Question: which of 13 crystals that contain sulfur reaches a maximum zone-centre phonon frequency without LO shift of 239 cm⁻¹, within 8 cm⁻¹? Candidates are taken one by one and calculated with SevenNet-l3i5 in SevenNet.

From previous calculations, the mean nearest-neighbour distances of the candidates are:

| candidate | mean nearest-neighbour distance (Å) |
|---|---|
| Gd2SeS (R-3m) | 2.8266 |
| ScAgSO (I-4m2) | 2.3446 |
| ZnCdHgS3 (Imm2) | 2.4780 |
| Sr2Zr2Se5S (Amm2) | 2.7968 |
| Ga2NiSe2S2 (C2) | 2.2925 |
| CdSn2S3 (P-3m1) | 2.8477 |
| HfTi2Pb3S9 (Cmmm) | 2.4982 |
| AlGaS3 (R-3) | 2.3962 |
| Hg4Te2SeS (P4/mmm) | 2.8852 |
| Cu2ZnSnS4 (I-4) | 2.3415 |
| Zr4SeS7 (R3m) | 2.5925 |
| Ge4SeS3 (C2/m) | 2.7329 |
| Al2Hg3S6 (R3) | 2.3566 |

The choice is guided by a trend seen earlier for crystals that contain sulfur. Those with a larger mean nearest-neighbour distance mostly show a lower maximum zone-centre phonon frequency without LO shift.

For Sr2Zr2Se5S, the first candidate, the result is 345 cm⁻¹.

That is above the target, so the next candidate has a larger mean nearest-neighbour distance: Hg4Te2SeS, at 2.8852 Å. It gives 160 cm⁻¹.

Through the last two results a straight line suggests a mean nearest-neighbour distance near 2.8475 Å. CdSn2S3, at 2.8477 Å, is the nearest of the remaining candidates and gives 246 cm⁻¹.

Since this lies within the tolerance, the search ends with this crystal.